Calculations with PBE, run in GPAW 26.7.0, were used to find the strain along [1-100] under uniaxial stress that brings the volume per atom of MgTi2CoO6 (R3) to 10.544 Å³, allowing a deviation of 0.009 Å³. Calculations for this entry are available only at 0, +1.2, +2.4 and +3.6 %.

A first calculation at 0 % returns 10.482 Å³.

So far the result is too low. It is known that stretching a crystal usually gives it more volume, so +2.4 % is the natural next step, and it gives 10.569 Å³.

A linear estimate from the last two results puts the target near +1.7 %, so the next run is at +1.2 %, the closest setting available, and gives 10.525 Å³.

Between the neighbouring settings +1.2 % and +2.4 % the result passes the target of 10.544 Å³, but neither of them lands within the tolerance. The best available is +1.2 %, which gives 10.525 Å³, and a straight line drawn between the two results meets the target at about +1.7 %.